Finding a crystal with a given minimum optical phonon frequency among crystals that contain copper

Goal: a minimum optical phonon frequency of 63 cm⁻¹ (tolerance 4 cm⁻¹) among 10 crystals that contain copper. Method: PBE in GPAW 26.7.0, one candidate per run.

The volume per atom of each candidate is known from earlier calculations and is listed below.

| candidate | structure | volume per atom (Å³) |
|---|---|---|
| Cu2Pt | P-3m1 | 13.50 |
| TaCu2Ru | P4/mmm | 13.98 |
| LiIn4Cu | I422 | 21.12 |
| InCuSe2 | P3m1 | 25.48 |
| NaCuHg | P-6m2 | 21.63 |
| Cu2IBr | Pmc2_1 | 26.09 |
| NiCuAgSn | F-43m | 15.60 |
| Cu2PdPt | C2/m | 13.95 |
| CuAuSn2 | P-3m1 | 21.44 |
| MnCu3 | Cu3Au type | 12.78 |

I guide the choice by a trend seen in earlier results for crystals that contain copper: those with a larger volume per atom mostly have a lower minimum optical phonon frequency. I began with InCuSe2, whose minimum optical phonon frequency I calculated as 35 cm⁻¹. Since the value falls short of the target, I took NaCuHg, whose volume per atom is smaller at 21.63 Å³. The result was 64 cm⁻¹. That matches the target of 63 cm⁻¹ within the tolerance, so this is the crystal I was after.